**Searching among crystals of space group P-4m2 for a target minimum direct gap**

Which of 8 crystals of space group P-4m2 has a minimum direct gap of 3.45 eV, to within 0.08 eV? To answer this, the minimum direct gap is calculated with LDA in CP2K for one candidate at a time. Relaxation of the crystal structures was carried out in advance with PBEsol.

For each candidate, the mean atomic mass is already available and is listed below.

```json
[
  {"candidate": "ZrTiO4", "mean atomic mass (u)": 33.85},
  {"candidate": "AlB3N4", "mean atomic mass (u)": 14.43},
  {"candidate": "TiSi3C4", "mean atomic mass (u)": 22.52},
  {"candidate": "ScAlN2", "mean atomic mass (u)": 24.99},
  {"candidate": "GaInN2", "mean atomic mass (u)": 53.14},
  {"candidate": "AlBN2", "mean atomic mass (u)": 16.45},
  {"candidate": "ScGaN2", "mean atomic mass (u)": 35.67},
  {"candidate": "Ga3InN4", "mean atomic mass (u)": 47.50}
]
```

Among crystals of space group P-4m2, a higher mean atomic mass has in earlier results mostly gone together with a smaller minimum direct gap. The search draws on this tendency.

The first calculation, for ScAlN2, gives a minimum direct gap of 2.80 eV. The result lies below the target. A candidate with a lower mean atomic mass is therefore selected, namely AlBN2, at 16.45 u, and its calculation yields 2.99 eV. To raise the result, the search moves to a lower mean atomic mass, selecting AlB3N4 (14.43 u). The value obtained is 3.42 eV. This crystal is therefore the one sought, and the search ends.